Out of 11 crystals that contain sulfur, we want one whose maximum zone-centre phonon frequency without LO shift comes to 350 cm⁻¹, with a tolerance of 10 cm⁻¹. The maximum zone-centre phonon frequency without LO shift is computed with PET-MAD-S 1.6 in UPET, one candidate after another. The table below lists the volume per atom of each candidate, taken from earlier calculations.

| candidate | volume per atom (Å³) |
|---|---|
| CdSnS2 (R3m) | 29.310 |
| ZnSn3Se2S2 (I4/mmm) | 24.014 |
| Pb5TeSe2S2 (I4mm) | 29.775 |
| Cd2SeS (P6_3mc) | 27.024 |
| Ba3WS6 (Fm-3m) | 28.942 |
| LaAsS3 (P2_1/m) | 23.013 |
| SnSb2Te2S2 (I-4m2) | 28.415 |
| CuAgHgGeS4 (I-4) | 21.457 |
| Zn3Hg3Se2S4 (P3m1) | 23.819 |
| Sc2SnTe2S2 (I-4m2) | 26.376 |
| W4CS (I-4m2) | 13.865 |

Among crystals that contain sulfur, a larger volume per atom mostly goes with a lower maximum zone-centre phonon frequency without LO shift, according to earlier results. That helps us decide which candidate to try.

We start with ZnSn3Se2S2, which gives 157 cm⁻¹. Since the result is too low, the next candidate should have a smaller volume per atom. We take W4CS (13.865 Å³) and get 609 cm⁻¹. The last two results give a linear estimate of about 19.680 Å³ for the volume per atom. Of the crystals still left, CuAgHgGeS4 is closest at 21.457 Å³. Its result is 347 cm⁻¹. With this result, the crystal we were after has been found.